Calculations with r2SCAN+D4 in the unnamed plane-wave code are used to determine the strain along [001] under uniaxial stress at which AgCl (rock salt) has a density of 5.617 g/cm³, within 0.004 g/cm³. Because the runs were restricted to -1.5, 0, +1.5 and +3 %, intermediate settings are not considered here.

A first calculation is made at -1.5 % and gives 5.700 g/cm³. Given that stretching a crystal usually lowers its density, and that the present value is too high, the setting 0 % follows. Its result is 5.678 g/cm³.

Drawing a straight line through the two most recent results puts the target near +4.2 %. The closest setting that can be used, +3 %, yields 5.617 g/cm³. That value is acceptable, and the search is complete.